Matching a wanted net spin moment per atom among films with (010) faces

Which of 12 films with (010) faces has a net spin moment per atom of 2.002 μB, within 0.080 μB? We calculate the net spin moment per atom for one candidate at a time, with PBEsol in VASP.

The density of states near the Fermi level of each candidate is known from earlier calculations:

| candidate | crystal structure | film | DOS within 0.2 eV of the Fermi level (states/eV per atom) |
|---|---|---|---|
| Fe2NiCu3(010) | – | 11 Å, Fe at the surface | 0.83 |
| Fe2Ni(010) | Immm | 6.8 Å | 1.06 |
| Zr2Ti2CrN5(010) | Immm | 4.4 Å | 0.47 |
| CrFeAs2(010) | Pmc2_1 | 12.1 Å | 0.78 |
| MnCrAs2(010) | Pmc2_1 | 12.2 Å | 0.70 |
| AlFeCo2(010) | – | 8 Å, Al at the surface | 0.95 |
| Al6CoNiRu4(010) | Cmmm | 12.4 Å | 0.70 |
| Fe4Ni(010) | Fmmm | 3.9 Å | 1.21 |
| Fe5Co(010) | Cmmm | 17.9 Å | 0.79 |
| FeNiB(010) | – | 8 Å, Fe at the surface | 0.81 |
| CrCdTe2(010) | R3m | 6.7 Å | 0.39 |
| FeCo(010) | Cmme | 4.0 Å | 1.02 |

In earlier results for films with (010) faces, the net spin moment per atom is mostly larger where the density of states near the Fermi level is higher. This is used to pick candidates.

Starting with AlFeCo2(010), we obtain a net spin moment per atom of 1.204 μB.

Below target. The next candidate, Fe4Ni(010), has a higher density of states near the Fermi level of 1.21 states/eV per atom and gives 2.257 μB.

A straight line through the last two results meets the target at a density of states near the Fermi level of about 1.15 states/eV per atom, so we calculate Fe2Ni(010), the nearest remaining at 1.06 states/eV per atom, and get 2.030 μB.

This crystal fits the target within tolerance, so the search stops here.